# Selecting among elemental crystals by product of resistivity and mean free path

Which of 11 elemental crystals has a product of resistivity and mean free path of 4.7 ×10⁻¹⁶ Ω m², within 0.2 ×10⁻¹⁶ Ω m²? The product of resistivity and mean free path is determined for one candidate at a time with VASP 6.6.1 using SCAN. For each of the candidates, the Fermi velocity has already been calculated in earlier work, and these values are collected in the table below.

| candidate | mean Fermi velocity (×10⁵ m/s) |
|---|---|
| Au (fcc) | 13.9 |
| Ag (fcc) | 14.8 |
| Pd (fcc) | 3.0 |
| Mo (bcc) | 8.5 |
| V (bcc) | 4.1 |
| Pt (fcc) | 4.8 |
| Ru (hcp) | 7.2 |
| Nb (bcc) | 5.7 |
| W (bcc) | 8.9 |
| Ca (fcc) | 4.4 |
| Ta (bcc) | 6.4 |

The choice of candidates was guided by earlier results for elemental crystals, in which a higher Fermi velocity is mostly accompanied by a larger product of resistivity and mean free path.

The first candidate is Nb, whose product of resistivity and mean free path comes out as 4.0 ×10⁻¹⁶ Ω m². Since the target is undershot, the next candidate is Ru, whose Fermi velocity is higher at 7.2 ×10⁵ m/s, and it returns 4.6 ×10⁻¹⁶ Ω m². The crystal thus satisfies the requirement, and the search concluded after two runs.